# Density of EuMnCoAs2 (I-4m2) against strain along [110] under uniaxial stress, aiming for a target value

We want the strain along [110] under uniaxial stress that brings the density of EuMnCoAs2 (I-4m2) to 8.477 g/cm³, give or take 0.005 g/cm³. Calculations with PBEsol, run in the unnamed plane-wave code, are used to find it. Worth bearing in mind that runs are limited to -2.4, -1.2, 0, +1.2 and +2.4 %.

Starting at 0 %, the result is 8.492 g/cm³.

Because stretching a crystal usually lowers its density, and the current value is too high, +1.2 % is the setting to try next. It gives 8.465 g/cm³. No setting hits the target. 0 % and +1.2 % are neighbours and 8.477 g/cm³ lies between their results, but neither is within the tolerance. Closest is +1.2 % at 8.465 g/cm³. A straight line between the two reaches 8.477 g/cm³ at about +0.7 %.